# Selection of a crystal with a given mean nearest-neighbour distance from crystals of space group Cm

Using UPET and PET-OMAD-S, the mean nearest-neighbour distance is calculated for candidates from a set of 9 crystals of space group Cm, one at a time, until a value within 0.02 Å of 2.38 Å is found. Known values of mean atomic mass for all candidates:

```
candidate    mean atomic mass (u)
MgCdSeS                        62
NaZrTiBiO6                     47
SiSn2C                         69
Al2Ga2P3N                      38
Ga7Sb4As3                      86
Y2Sc2Al3N7                     32
Na2HgSnSe3S                    79
TaNb2VS10                      53
TiW2Si3Ge3                     80
```

Earlier results for crystals of space group Cm show that those with a higher mean atomic mass mostly have a larger mean nearest-neighbour distance. This guides the choice of candidates.

1. Candidate 1: TiW2Si3Ge3. Calculated mean nearest-neighbour distance: 2.62 Å.
2. Above target. Selecting a lower mean atomic mass: MgCdSeS, mean atomic mass 62 u, result 2.51 Å.
3. Joining the last two results by a straight line gives a mean atomic mass of about 41 u for the target. The closest candidate left is Al2Ga2P3N, at 38 u, which yields 2.11 Å.
4. A straight line through the last two results puts the target at a mean atomic mass of about 54 u. Of the remaining candidates, TaNb2VS10 (53 u) comes nearest. It gives 2.31 Å.

Outcome: no match. Expected range of mean atomic mass, derived from the results so far and the search rule: 53 u to 62 u. Untried candidates within this range: none. Closest computed value: 2.31 Å, for TaNb2VS10. Runs performed: four runs.